**Volume per atom of GaIn3As4 (Pmm2) as a function of biaxial strain in the (001) plane**

We look for the biaxial strain in the (001) plane at which GaIn3As4 (Pmm2) has a volume per atom of 26.488 Å³, within 0.030 Å³. The runs use PBEsol in GPAW. The set of settings for which results can be obtained is limited to -1, 0, +1 and +2 %.

The first run, at 0 %, gives 26.753 Å³.

The last result is too high, and stretching a crystal usually gives it more volume. Accordingly, -1 % is tried next. It yields 26.502 Å³.

The result lies within the tolerance, and the search stops here, after two runs.